We want the biaxial strain in the (0001) plane at which VSeS (P-6m2) has a density of states near the Fermi level of 0.61 states/eV per atom, to within 0.01 states/eV per atom. The runs below use PBE in Quantum ESPRESSO. Structural relaxation was done separately, with PBE+D3(BJ), ahead of the calculations reported here. For this question, the choice is limited to -2, -1, 0, +1 and +2 %, since those are the only settings at which runs are possible.

Run 1 is at 0 % and yields 0.55 states/eV per atom. The value is below the target. With only one point we cannot tell the direction, so we try -1 %, which gives 0.60 states/eV per atom. That meets the target within the tolerance, which ends the search after two runs.